This section searches 13 crystals that contain mercury for a mean nearest-neighbour distance of 2.404 Å, with a tolerance of 0.030 Å. Each candidate is calculated in turn with PBE using VASP.

The table below lists each candidate together with its mean atomic mass, which is known beforehand.

```
candidate,structure,mean atomic mass (u)
MnAl9HgMo,P-6m2,49.5
ZnHg2Te2S,P3m1,125.6
HgPbO2,Pmma,109.9
Cs2HgO2,I4/mmm,99.7
MnHg5Te4Se2,Cm,143.9
HgSiBiAs,R3m,128.1
CdHgO2,P4/mmm,86.2
Zn2Hg2PbO5,C2/m,81.9
HgSO4,Pmn2_1,49.4
CdHgC2S6,R-3,52.9
MgHgW2O8,P2,60.0
MgHg2Te3,Imm2,134.7
Cd2Ni6HgPb3,P-6m2,116.6
```

For crystals that contain mercury, earlier results indicate that the mean atomic mass and the mean nearest-neighbour distance mostly rise together: a higher mean atomic mass tends to accompany a larger mean nearest-neighbour distance. The choice of candidates follows this. First, MgHgW2O8 is calculated, giving a mean nearest-neighbour distance of 1.914 Å. To raise the value, the next candidate is HgPbO2, with a higher mean atomic mass of 109.9 u. Its result is 2.376 Å. This crystal matches the target 2.404 Å, so the search stops here after two runs.